We search for the pressure that brings the lattice parameter c of Si5GeN8 (R-3m) to 13.5491 Å, within 0.0080 Å, using PBEsol calculations in GPAW 26.7.0. The available settings are limited to 0, 3, 6, 9 and 12 GPa.

We start at 0 GPa and obtain 13.6390 Å.

The current value is too high, and pressure usually shortens the lattice parameters. The search therefore moves to 3 GPa, which yields 13.5953 Å.

A straight line through the last two runs reaches the target at about 6.2 GPa. The nearest available setting, 6 GPa, gives 13.5533 Å.

The result is within tolerance, which ends the search after three runs.

Summary of all runs in order of execution:

```
pressure (GPa)    c (Å)
0               13.6390
3               13.5953
6               13.5533
```